## Screening of crystals that contain scandium by effective hole mass

A crystal with an effective hole mass of 0.678 mₑ (tolerance 0.050 mₑ) is sought among 12 crystals that contain scandium. Each candidate is calculated in turn, using PBEsol in ABINIT 10.8.3.

Earlier calculations give the minimum direct gap of all candidates. They are collected in the following table.

| candidate | minimum direct gap (eV) |
|---|---|
| ScAl2InO6 (R3) | 3.5 |
| ScGaIn4N6 (C2/m) | 0.5 |
| ScAlO3 (P6_3/mmc) | 3.3 |
| ScInO3 (R3m) | 2.2 |
| ScBO3 (R-3c) | 4.3 |
| ScAl2GaN4 (P4mm) | 0.7 |
| ScAlIn2N4 (R-3m) | 1.8 |
| ScAlN2 (P3m1) | 3.1 |
| Sc5AlN6 (Cm) | 1.5 |
| LaScO3 (R-3c) | 4.1 |
| YSc2InN4 (C2/m) | 1.3 |
| Sc3AlIn2N6 (P3m1) | 1.2 |

Previous results show that, for crystals that contain scandium, the minimum direct gaps and effective hole masses mostly rise together: a larger minimum direct gap goes with a larger effective hole mass. The choice was made accordingly.

1. The search begins with ScBO3, which gives 1.649 mₑ.
2. Since the result is too high, ScInO3 follows, its minimum direct gap being smaller at 2.2 eV. It gives 0.696 mₑ.

This result meets the target of 0.678 mₑ, so the crystal sought has been found, after two runs.